Determination of the share of Se replaced by S yielding a specified mean nearest-neighbour distance for NbAu3Se4 (P-43m)

Calculations with PET-OMAD-S in UPET were used to find the share of Se replaced by S at which NbAu3Se4 (P-43m) attains a mean nearest-neighbour distance of 2.4270 Å, within 0.0050 Å. Results can be obtained at 0, 25, 50 and 75 %, and at no other settings.

At 0 %, the first calculation yielded 2.5219 Å. With the first run placed at the end of the range and its value found to be too high, the settings on one side were excluded. The calculation at 25 % followed and gave 2.4410 Å.

The direction proved correct but the step too small, and a further run at 50 % gave 2.4273 Å. This result is within the tolerance, so the search was concluded.